The question is which of 8 crystals that contain carbon has a band gap of 2.846 eV, within 0.050 eV. The band gap is calculated with optB88-vdW in CP2K, one candidate at a time. The crystal structures had been relaxed beforehand with HSE06+D3.

The table gives the known mean atomic mass of every candidate.

```
candidate,mean atomic mass (u)
H4CN2O (Pnma),7.51
FeC5O5 (C2/c),17.81
PH2SeC8F3 (P-1),17.67
H4SeCN2 (Pmc2_1),15.38
H4CSN2 (Pmc2_1),9.51
TeH4CN2 (Pnma),21.46
RuC3Br2O3 (C2/m),38.32
H2SeC4N (P2_1/c),17.88
```

For crystals that contain carbon, earlier results link a higher mean atomic mass with a smaller band gap in most cases, which indicates where to look next.

1. The first candidate is RuC3Br2O3, with a band gap of 2.316 eV.
2. A value that is too low calls for a lower mean atomic mass, so TeH4CN2, whose mean atomic mass is 21.46 u, is calculated next, giving 2.695 eV.
3. Joining the last two points by a straight line gives about 14.74 u as the mean atomic mass for the target. Among those left, H4SeCN2 at 15.38 u is nearest, with a result of 2.887 eV.

With this result the crystal sought is found, and no further candidates are examined.